So, for Li2Se (antifluorite), we're looking for the strain along [001] under uniaxial stress where the transverse strain comes out at -0.18 %, within 0.04 %. Each run is a PET-OMAD-S calculation in UPET 0.3.1. Here the choice is fixed in advance: a run is possible at -1.6, -0.8, +0.8 and +1.6 % and at no other setting.

We start at +1.6 % and get -0.36 %. So far the result is too low. We know that a crystal that is stretched in one direction usually shrinks across it. That points us to -0.8 %, which comes out at 0.19 %. A straight line through the last two runs hits the target at about +0.81 %. The nearest available setting is +0.8 %, and there we get -0.18 %. So +0.8 % is our answer, with -0.18 %, found in three runs.